**How the lattice parameter a of Ga4AsP3 (Amm2) depends on share of Ga replaced by Al**

At what share of Ga replaced by Al does the lattice parameter a of Ga4AsP3 (Amm2) come to 3.8871 Å, to within 0.0010 Å? I looked for it with PBEsol, run in ABINIT. Any run would have to use one of 0, 25, 50, 75 and 100 %.

Starting at 100 %, I got 3.9081 Å. Since the first run already used a setting at the end of the range, there was nowhere to go but back. Its value had been too high. I moved to 75 %. That run gives 3.9046 Å.

The last step helped, but not enough. 50 %, further along, gives 3.8986 Å. A straight line through the last two runs reaches the target at about 2 %. The nearest available setting is 0 %, which gives 3.8869 Å. This is close enough to 3.8871 Å. The search ends after four runs.